The question is at which biaxial strain in the (100) plane the in-plane stress of HfGeSn2O8 (Pmmm) reaches -6.200 GPa, within 0.600 GPa. I answered it with r2SCAN calculations in VASP 6.6.1. We can only run the calculations at -1.6, -0.8, +0.8 and +1.6 %.

At +0.8 %, the first run gives 2.860 GPa.

The value so far is too high. Since more stretching needs more tensile stress, the next run was -0.8 %, which gave -3.023 GPa.

The linear estimate from the last two runs is about -1.66 %. The closest setting available is -1.6 %, giving -6.212 GPa.

That is within the tolerance of the target, so the search ends here.